# A target minimum optical phonon frequency among crystals that contain gallium

The search looks among 12 crystals that contain gallium for one with a minimum optical phonon frequency of 129.0 cm⁻¹, within 2.0 cm⁻¹. Each candidate is calculated in turn with PET-OMAD-S in UPET 0.3.1. Earlier calculations provide the volume per atom of all candidates. They are collected in the table below.

| candidate | volume per atom (Å³) |
|---|---|
| AlGa3InP5 (R3m) | 21.201 |
| SrLi3GaTe4 (P-43m) | 30.792 |
| GaInN2 (R-3m) | 11.004 |
| TaNbGa6 (C2/m) | 15.424 |
| Ga2In3N5 (R3m) | 13.856 |
| Li2AlGa2As (P3m1) | 17.600 |
| Ga7Sb4As3 (R3m) | 25.998 |
| AlGaIn6P8 (Pm) | 24.091 |
| Ga2CdTe4 (I-4) | 31.310 |
| AlGa2In3Sb6 (Cm) | 31.563 |
| Al2GaAs3 (Cc) | 22.859 |
| Al4GaIn2As7 (Imm2) | 24.270 |

For crystals that contain gallium, earlier results link a larger volume per atom with a lower minimum optical phonon frequency in most cases. The choice of the next candidate followed this rule.

The first candidate is Li2AlGa2As. Its minimum optical phonon frequency is 76.7 cm⁻¹. This is too low. A crystal with a smaller volume per atom is next. This is GaInN2, with a volume per atom of 11.004 Å³. It gives 129.5 cm⁻¹. This crystal is the one sought. The search needed two runs in total.